The search runs over 13 crystals that contain germanium. The target density is 6.05 g/cm³, within 0.30 g/cm³. One candidate at a time gets an LDA calculation in SIESTA.

For each candidate, the mean atomic mass is already known. Here it is:

```
candidate    structure  mean atomic mass (u)
Si7Ge3PbC5          Pm                 42.61
Pt2Ir2SiGe3         Pm                127.57
NiGe2             Cmce                 67.98
Hf2ZnGeO6           R3                 59.10
Ge3SnTe4            Cm                105.88
GaInGe2Te5        P3m1                107.53
MgGe2SnO4         I4mm                 44.03
Au2GeTe3          Imm2                141.56
TiGe3O8           Immm                 32.81
Ba2GeSnO6       P4/mmm                 56.20
SiGe7             P3m1                 67.06
CoNiPt2Ge4          Pm                 99.79
SiGe6Sn           P3m1                 72.82
```

Earlier results give us a hint for crystals that contain germanium. Those with a higher mean atomic mass mostly have a higher density as well. We let this guide the choice. The search begins with SiGe7. Its density is 5.01 g/cm³. That is too low. So we want a crystal whose mean atomic mass is higher. We take SiGe6Sn, with a mean atomic mass of 72.82 u. It gives 5.09 g/cm³. The value is below the target. Next comes a crystal with a higher mean atomic mass: CoNiPt2Ge4, at 99.79 u. Its result is 11.56 g/cm³. Start with the rule that guided the search. Combined with our results, it says the mean atomic mass should lie between 72.82 u and 99.79 u. Then compare that with the candidates still untried. There is no overlap. The nearest we came was 5.09 g/cm³, for SiGe6Sn. So we stop here without finding the crystal we wanted.